### Screening of films with (110) faces that contain oxygen for a target band gap

The task is to find, among 14 films with (110) faces that contain oxygen, one with a band gap of 5.60 eV within 0.20 eV. Candidates are calculated one by one with PBEsol in Quantum ESPRESSO 7.5.

The table gives the mean nearest-neighbour distance of the candidates, known from earlier calculations.

```
candidate       crystal structure    film  mean nearest-neighbour distance (Å)
YNbO4(110)                   C2/c   9.5 Å                                 1.94
NbO(110)                    Pm-3m   9.9 Å                                 2.01
NbVO4(110)                 I4_1md   9.4 Å                                 1.90
ZrHfO4(110)                I4_1/a   3.6 Å                                 1.98
Ba2LiOsO6(110)              Fm-3m   8.6 Å                                 2.05
IrMoO5(110)                  Amm2   6.8 Å                                 1.79
Zn3SO2(110)                Cmc2_1   5.1 Å                                 1.97
HfSiO4(110)              I4_1/amd   9.3 Å                                 1.72
Li2SiO3(110)               Cmc2_1   4.7 Å                                 1.69
LiInO2(110)              I4_1/amd   9.2 Å                                 2.00
SiO2(110)                  C222_1   4.3 Å                                 1.63
KTi2AlO6(110)                Amm2   4.3 Å                                 1.83
AlGaO3(110)                  C2/m  11.6 Å                                 1.78
RuO2(110)                I4_1/amd   6.7 Å                                 1.91
```

The search is guided by a trend seen in earlier results for films with (110) faces that contain oxygen: where the mean nearest-neighbour distance is larger, the band gap is mostly smaller. For the first candidate, ZrHfO4(110), the band gap comes out as 3.69 eV. This is too low, so the next candidate has a smaller mean nearest-neighbour distance: KTi2AlO6(110), at 1.83 Å. It gives 3.28 eV. For KTi2AlO6(110), the result moved the wrong way. The mean nearest-neighbour distance is therefore not the only guide. Since the value lies below the target, Li2SiO3(110) is chosen next for its smaller mean nearest-neighbour distance of 1.69 Å. It yields 3.93 eV. Too low, so the search moves to a smaller mean nearest-neighbour distance. The choice is SiO2(110), with 1.63 Å, which gives 5.55 eV. The result lies within the tolerance, so this crystal is the one sought. The search took four runs.